I went looking among 15 films that contain oxygen for one with an electron affinity of 6.5 eV (tolerance 0.1 eV), running GPAW 26.7.0 with PBE+D3(BJ) on one candidate after another. All structures had been relaxed with PBE first, and I used them as they were. The table below lists the band gap of each candidate, which I took from earlier calculations.

```
candidate       crystal structure                     film  band gap (eV)
GeSnO4(010)                P2_1/c                    9.4 Å           1.50
SiGeO4(110)                C222_1                   10.2 Å           3.96
ZnCdO2(11-20)                P3m1                    5.2 Å           1.13
AlInO3(001)                  C2/m                   17.6 Å           0.87
Si2SeO3(0001)                   –   7 Å, Se at the surface           2.48
SnSiO4(010)                  Cmmm                   13.0 Å           1.29
Ge2N2O(010)                Cmc2_1                    5.8 Å           1.61
AlGaO3(100)                  C2/m                   11.8 Å           3.00
InCuO2(11-20)                P3m1                    3.5 Å           0.85
Al2O3(010)                   Pnnm                   14.6 Å           3.22
Be3Se2O(11-20)                  –   11 Å, O at the surface           3.17
Ge3SeO5(001)                    –  11 Å, Se at the surface           1.25
SnO2(101)                  rutile                   10.8 Å           0.49
SiGeN2O(010)                   Cc                    5.7 Å           2.08
GaInO3(0001)                  R-3                   19.1 Å           1.53
```

From what we already know about films that contain oxygen, a smaller electron affinity usually comes with a larger band gap. That guided the next pick. I began with Al2O3(010) and found an electron affinity of 4.2 eV. As the last result was too low, the search moved to a smaller band gap and took ZnCdO2(11-20) (1.13 eV), giving 4.7 eV. Too low. Next I took SnO2(101), whose band gap is smaller (0.49 eV), and got 6.6 eV. That makes this the crystal I was after, matching 6.5 eV closely enough.